Among 9 sheets that contain hafnium, a crystal with an ionisation energy of 8.1 eV, within 0.1 eV, is sought. Each candidate is calculated in turn with PBEsol using VASP.

The band gap of each candidate is known from earlier calculations and is listed below.

<table>
<tr><th>candidate</th><th>band gap (eV)</th></tr>
<tr><td>Zr2Hf4Se7S5</td><td>0.60</td></tr>
<tr><td>Hf2SnS6</td><td>1.02</td></tr>
<tr><td>HfTe2I2</td><td>1.05</td></tr>
<tr><td>ZrHf2SnS8</td><td>0.87</td></tr>
<tr><td>HfSnO4</td><td>2.80</td></tr>
<tr><td>Hf2SnSe6</td><td>0.38</td></tr>
<tr><td>Hf2SnO6</td><td>3.44</td></tr>
<tr><td>ZrHf2Se4S2</td><td>0.49</td></tr>
<tr><td>Zr2HfTiS8</td><td>0.63</td></tr>
</table>

As a guide, earlier data on sheets that contain hafnium show that the ionisation energy is mostly higher for those whose band gap is larger.

For ZrHf2SnS8, the first candidate, the ionisation energy comes out as 6.5 eV. This is below the target, so the next candidate has a larger band gap: HfSnO4, with a band gap of 2.80 eV. It gives 8.1 eV. This lies inside the tolerance, which identifies this crystal as the one sought.